# The biaxial strain in the (0001) plane that brings WMoN2 (P-6m2) to a chosen density

This search looks for the biaxial strain in the (0001) plane that gives WMoN2 (P-6m2) a density of 12.647 g/cm³, within 0.030 g/cm³. Each run is a calculation with PBE in CP2K. Runs were possible at a fixed set of values, namely -2, -1, 0, +1 and +2 %.

The search begins at 0 %, which gives 12.479 g/cm³.

A known effect guides the next step: stretching a crystal usually lowers its density. The value so far is too low. So the search moves to −1 %. That run gives 12.646 g/cm³. That counts as a match for 12.647 g/cm³. The search stops after two runs.